**Screening crystals of space group P-6m2 for a wanted value of Fermi velocity**

Problem: which of 10 crystals of space group P-6m2 has a Fermi velocity of 7.6 ×10⁵ m/s, within 0.1 ×10⁵ m/s? I calculate the Fermi velocity with WC in FLEUR MaX-R8.1, one candidate at a time. I took the crystal structures from earlier relaxations with PBEsol. The table lists the mean atomic mass, which I already have for all candidates.

| candidate | mean atomic mass (u) |
|---|---|
| W2SiGe | 117.10 |
| TiMoN2 | 42.96 |
| AgAu2Sn | 155.13 |
| W2SiC | 101.94 |
| HfMoN2 | 75.61 |
| MnFe3 | 55.62 |
| ZrNbN2 | 53.04 |
| ZrTiN2 | 41.78 |
| ZrMoN2 | 53.80 |
| CrFe3 | 54.88 |

Among crystals of space group P-6m2, a higher mean atomic mass has mostly gone with a higher Fermi velocity in earlier results, and this guides my choice.

The first candidate is MnFe3. Its Fermi velocity is 3.2 ×10⁵ m/s.

The value is too low, so the next candidate is AgAu2Sn, with a higher mean atomic mass of 155.13 u. It yields 7.6 ×10⁵ m/s.

This is the crystal I was looking for, found after two runs.